Which of the crystals that contain barium has the wanted formation energy

Find which of 8 crystals that contain barium has a formation energy within 0.050 eV/atom of −1.246 eV/atom. Each candidate is calculated in turn, using PBEsol in VASP.

Earlier calculations give the mean nearest-neighbour distance of each candidate, listed below.

```
candidate   structure  mean nearest-neighbour distance (Å)
Ba2Hf2N3F3      P-4m2                                 2.27
Ba3In2O5F2     I4/mmm                                 2.33
Ba2Ag2SbP       P-6m2                                 2.93
BaSrLi2Br6     P4/mmm                                 2.74
BaYCuRuO5        P4mm                                 2.09
Ba2CdB6O12        R-3                                 1.53
BaMg2S3          Cmcm                                 2.54
BaCaHfSnO6        I-4                                 2.17
```

In earlier results for crystals that contain barium, the mean nearest-neighbour distance and formation energy mostly rise together, a larger mean nearest-neighbour distance going with a higher formation energy. This shapes the choice.

Starting with BaCaHfSnO6, the calculated formation energy is −2.888 eV/atom. Below target, so the next candidate has a larger mean nearest-neighbour distance. This is BaSrLi2Br6, at 2.74 Å, giving −1.936 eV/atom. Since the value falls short of the target, we choose a larger mean nearest-neighbour distance: Ba2Ag2SbP (2.93 Å), which gives −0.730 eV/atom. After three runs, the search ends without a match. The results and the guiding rule place the wanted mean nearest-neighbour distance between 2.74 Å and 2.93 Å, but no remaining candidate lies within these bounds. Closest was Ba2Ag2SbP, with −0.730 eV/atom.